Volume per atom of YSc2Al2N5 (R3m) as a function of biaxial strain in the (0001) plane

The volume per atom of YSc2Al2N5 (R3m) depends on the biaxial strain in the (0001) plane. The setting at which it reaches 10.62 Å³, within 0.03 Å³, is located here by calculations with r2SCAN in VASP. It should be understood that results can be obtained solely at -3, -2, -1 and 0 %.

A first calculation at −2 % yields 10.44 Å³. The value obtained so far is too low. Since stretching a crystal usually gives it more volume, the next run is made at 0 %, which gives 10.79 Å³. A straight line through the last two runs reaches the target at about −1.0 %. The nearest available setting is −1 %, which gives 10.62 Å³. The target is reached at −1 %, with 10.62 Å³. A total of three runs was needed.